Calculations with r2SCAN in VASP are used to find which of 15 crystals that contain fluorine has a band gap of 3.4 eV. Candidates are taken one by one, and a deviation of up to 0.3 eV is accepted. Relaxation of the structures was done earlier, using PBEsol.

The mean atomic mass of every candidate is known beforehand:

| candidate | mean atomic mass (u) |
|---|---|
| BaCaF4 (R-3m) | 42.23 |
| Y3Si2F (P-4m2) | 56.98 |
| KF (rock salt) | 29.05 |
| K2HfF6 (C2/c) | 41.19 |
| Sr2SbF (P4/mmm) | 79.00 |
| Mg2MoP2F (P-6m2) | 37.58 |
| In2AgF3 (P-3m1) | 65.75 |
| SnF2 (P2_12_12_1) | 52.24 |
| CaZnF4 (Cmmm) | 30.24 |
| Rb2KScF6 (Fm-3m) | 36.90 |
| AgBiF4 (Cmmm) | 65.47 |
| YAg2Te2F (Cmmm) | 96.47 |
| SnPbOF2 (Pmmn) | 75.98 |
| K2NaAlF6 (Fm-3m) | 24.22 |
| BaZnF4 (Cmc2_1) | 46.45 |

For crystals that contain fluorine, earlier results show that the band gap is mostly smaller where the mean atomic mass is higher. This helps in choosing which candidate to try.

AgBiF4 is calculated first. The result is 1.7 eV.

That is too low, so the next candidate has a lower mean atomic mass: SnF2, with 52.24 u. It gives 3.6 eV.

That matches the target of 3.4 eV, so this is the crystal sought. The search stops here.